The aim here is to find the pressure at which Ta2O5 (Cmmm) has a lattice parameter a of 3.839 Å, within 0.002 Å. The lattice parameter a was calculated with PBE in SIESTA 5.4.2. Only the settings 0, 2.5, 5 and 7.5 GPa are accessible in these calculations.

At 0 GPa, the first calculation yields 3.867 Å. Our value is too high. We know that pressure usually shortens the lattice parameters, so the next setting to try is 2.5 GPa, and it yields 3.852 Å. Fitting a straight line to the last two points gives an estimate of about 4.7 GPa. The next run is at the nearest available setting, 5 GPa, and gives 3.838 Å. This value is close enough to the target of 3.839 Å, and no further runs are needed.

To make the procedure easier to follow, the runs described above are listed here in the order they were made.

| pressure (GPa) | a (Å) |
|---|---|
| 0 | 3.867 |
| 2.5 | 3.852 |
| 5 | 3.838 |